The question is which strain along the line at right angles to a shortest lattice vector under uniaxial stress brings the band gap of BiSb5Te9 (single layer) to 0.570 eV, within 0.006 eV. Calculations with PBE in VASP answer it. The available settings are -2, -1, 0, +1 and +2 %. No others can be run.

Starting at +1 % yields 0.628 eV. Too high. A probe at +2 % is needed to find the direction. It yields 0.571 eV. This is within the tolerance. The search ends.